**Locating the biaxial strain in the (0001) plane at which Zn2GeSnO6 (R3) reaches a target density**

This section describes a search: at which biaxial strain in the (0001) plane does the density of Zn2GeSnO6 (R3) come to 6.63 g/cm³, within 0.01 g/cm³? The calculations were done with rigid-ion Morse, using LAMMPS 22 Jul 2025. Keep in mind that calculations can be run only at 0, +1, +2 and +3 %, so the answer has to be one of these settings.

A first run at +3 % yields 6.55 g/cm³. The result so far is too low, and stretching a crystal usually lowers its density. On that basis the search continues with +1 %, which returns 6.71 g/cm³. From the last two runs, a linear estimate gives about +2.0 %. At +2 %, the nearest available setting, the result is 6.63 g/cm³. With this result inside the tolerance, the search is complete. It took three runs in total.

Below, the same runs are set out in a single table, in the order in which they were carried out.

```
strain (%)  density (g/cm³)
3                      6.55
1                      6.71
2                      6.63
```